## Pressure as a means of adjusting the maximum zone-centre phonon frequency without LO shift of AlInAsP (Pmm2)

We sought the pressure at which the maximum zone-centre phonon frequency without LO shift of AlInAsP (Pmm2) reaches 425.55 cm⁻¹, within 3.00 cm⁻¹, using PBEsol calculations in VASP 6.6.1. Calculations are available only at 0, 1.5, 3 and 6 GPa.

The starting point was 0 GPa, which gave 398.88 cm⁻¹. The search began at an extreme setting. That run gave a value below the target. All remaining candidates therefore lie on one side. The next run, at 1.5 GPa, gives 412.80 cm⁻¹. A linear estimate from the last two runs places the target near 2.9 GPa. We used the nearest available setting, 3 GPa, and obtained 425.89 cm⁻¹. This meets the tolerance. In total, the search required three runs.